We look for a crystal with an elastic constant C11 of 233.48 GPa, give or take 7.00 GPa, among 11 crystals of space group P4mm. Each candidate is calculated in turn with PET-OMat-S in UPET. We start from results that are already available. Earlier calculations give the following values of mean nearest-neighbour distance for the candidates.

```
candidate	mean nearest-neighbour distance (Å)
Mn3Rh3Sn2	2.6749
Fe2CoNi2Pt5	2.6589
Hf2TaWN2	2.2477
Ba2Pd4Si3P	2.7014
TiCuIrW	2.6154
Ti2Ta2Co5Ni	2.5629
Fe2Pd3Pt3	2.7494
Al3NiCuRh	2.5474
TiCuAgW	2.6881
MnNi3Pt4	2.6062
TiTaNbCo9	2.5429
```

In crystals of space group P4mm, as earlier results show, the elastic constant C11 mostly decreases as the mean nearest-neighbour distance becomes larger. This served as our guide in the search.

The search begins with MnNi3Pt4. Its elastic constant C11 is 255.63 GPa. Too high, so we move to a larger mean nearest-neighbour distance. The candidate Fe2CoNi2Pt5 has 2.6589 Å and gives 308.97 GPa. Fe2CoNi2Pt5 did not behave as the rule of thumb predicts, so the mean nearest-neighbour distance is not all that counts. The search continues from here. Since the value is too high, the next choice is Fe2Pd3Pt3, with a larger mean nearest-neighbour distance of 2.7494 Å. Its result is 232.79 GPa. This crystal is the one the search was after. Finding it took three runs in total.